At which biaxial strain in the (0001) plane does the band gap of Mo2TeSe3 (P3m1) come to 1.68 eV, within 0.01 eV? I answered this with PBEsol0 calculations in VASP 6.6.1. Before these calculations, the crystal structures were relaxed with PBE+D3(BJ). The available settings are -1.6, -0.8, 0, +0.8 and +1.6 %. No runs are possible between or beyond these values.

At +0.8 %, the first run gave 1.65 eV.
The value is too low, and one run alone does not show the direction. A second run at 0 % gave 1.68 eV.
Since this lies within the tolerance, no further runs were needed. The search took two runs in total.